# Adjustment of biaxial strain in the (10-10) plane for a prescribed minimum direct gap of CdCO3 (R-3c)

At which biaxial strain in the (10-10) plane does the minimum direct gap of CdCO3 (R-3c) reach 3.824 eV, within 0.006 eV? This is determined by calculations with PBEsol in SIESTA 5.4.2. The geometries were taken from an earlier relaxation with r2SCAN. No settings other than -1.5, -0.75, 0, +0.75 and +1.5 % were considered in the calculations.

The first run, at 0 %, gives 3.786 eV.

This is too low, and the direction cannot be told from one run, so a second run is made at -1.5 %, giving 3.823 eV. This value lies within the tolerance, so the search was concluded after two runs.